For Ca2ZnN2 (I4/mmm), the biaxial strain in the (001) plane giving a volume per atom of 15.9 Å³ within 0.1 Å³ is located with PBEsol calculations in VASP. The settings available for runs are limited to -0.8, 0, +0.8 and +1.6 %.

At 0 %, a value of 15.7 Å³ is obtained. It is known that stretching a crystal usually gives it more volume. With the current value too low, +1.6 % was therefore chosen next, and 16.1 Å³ was obtained. Linear estimation from the last two runs gives about +0.80 %. The run is made at +0.8 %, the closest available, with the result 15.9 Å³. This result lies within the tolerance of the target value, so no further runs were made.